At which thickness of a film with (111) faces does the ionisation energy of Ag2O (Pn-3m) come to 5.144 eV within 0.020 eV? This was determined from a series of PBEsol calculations performed with VASP 6.6.1. Runs are available at 5.4, 8.1, 10.9 and 13.6 Å and at no other settings.

The initial setting of 13.6 Å results in 4.944 eV. An undershoot at the very first run, which used the outermost setting, leaves a single direction open. Moving one step in that direction, to 8.1 Å, gives 5.132 eV. As this falls within the tolerance, the search stops, having taken two runs in total.